**Searching crystals of space group P4/nmm for a given minimum direct gap**

Which of 9 crystals of space group P4/nmm has a minimum direct gap of 1.6 eV, within 0.2 eV? To answer this, the candidates are calculated one at a time with PBE in CP2K. The crystal structures had been relaxed with PBEsol before these calculations.

The candidates and their known values of mean atomic mass are shown below.

| candidate | mean atomic mass (u) |
|---|---|
| CaClF | 32 |
| PbClF | 87 |
| BaHCl | 58 |
| BaClF | 64 |
| ZnPbPF | 81 |
| LaCuSeO | 74 |
| BaLiTeF | 73 |
| SrClF | 47 |
| BaZnAsF | 74 |

The choice is guided by earlier results. For crystals of space group P4/nmm, those with a higher mean atomic mass mostly show a smaller minimum direct gap.

The search begins with ZnPbPF, which gives 0.5 eV. This lies below the target. A crystal with a lower mean atomic mass is tried next: BaLiTeF, at 73 u. The result is 2.6 eV. The value is too high. So the search moves to a higher mean atomic mass. The next candidate is LaCuSeO (74 u), which gives 1.7 eV. This crystal fits. Three runs were made in all.